Search over biaxial strain in the (001) plane for a target density of states near the Fermi level of NbO2 (I4_1/amd)

For NbO2 (I4_1/amd), the biaxial strain in the (001) plane is sought at which the density of states near the Fermi level equals 0.21 states/eV per atom to within 0.01 states/eV per atom. The runs were made in SIESTA with LDA. The structures used here had been relaxed beforehand with r2SCAN. For this question, results can be obtained at -3, -1.5, 0, +1.5 and +3 % only.

A first run was made at 0 %, giving 0.25 states/eV per atom. As the value is too high and the direction could not yet be judged, a second run was carried out at -3 %. A value of 0.21 states/eV per atom was obtained. The result lies within the tolerance of the target, and no further runs are made. In total, two runs were required.